We wish to determine the strain along [010] under uniaxial stress for which Li2HgGeO4 (C222_1) has a minimum direct gap of 1.430 eV, allowing a tolerance of 0.006 eV. Each trial is a calculation with PBE, carried out in CP2K 2026.2. Runs may be carried out at -1.5, 0, +1.5 and +3 %, and at no other settings.

The calculation at 0 %, our starting point, gives 1.504 eV. The value exceeds the target, but one run does not tell us which way to proceed. We therefore try +1.5 %, which gives 1.467 eV.

A straight line through the last two runs reaches the target at about +3.0 %. The nearest available setting is +3 %, which gives 1.431 eV. The result therefore meets the target within the tolerance. In total, three runs were needed.